At what biaxial strain in the (0001) plane does the volume per atom of CuSn (NiAs type) come to 18.129 Å³, within 0.060 Å³? To answer this, we ran calculations with PBE+D3(BJ)+SOC in VASP 6.6.1 at a sequence of settings. Our runs are restricted to -2.4, -1.2, 0, +1.2 and +2.4 %, which means any answer must come from among these points.

The search opened with a run at 0 %, which gave 18.446 Å³. The value obtained so far was too high, and since stretching a crystal usually gives it more volume, the search moved to -2.4 %, which gave 17.874 Å³. Following a straight line through the previous two results, we expected to meet the target at about -1.3 %. The closest available setting, -1.2 %, gave 18.135 Å³. The result matches the target of 18.129 Å³ within the tolerance, and with three runs made the search was finished.

The following table gathers the runs covered so far and keeps them in the order in which they were done.

```
strain (%)	volume per atom (Å³)
0	18.446
-2.4	17.874
-1.2	18.135
```